The aim here is to find at which biaxial strain in the (0001) plane the volume per atom of SiGeSn2 (P3m1) comes to 29.513 Å³, within 0.050 Å³. I answer this with PBE calculations in GPAW. Calculations can be carried out only at the following settings: -0.75, 0, +0.75 and +1.5 %.

The initial calculation at 0 % resulted in 28.804 Å³.

Given that stretching a crystal usually gives it more volume, and that the value so far was too low, the appropriate next setting was +0.75 %. At this setting I found 29.158 Å³.

From a linear estimate through the last two points, the target should lie at roughly +1.50 %. I chose +1.5 % as the nearest available setting, which gave 29.500 Å³.

This lies within the tolerance around the target of 29.513 Å³, so I ended the search after three runs.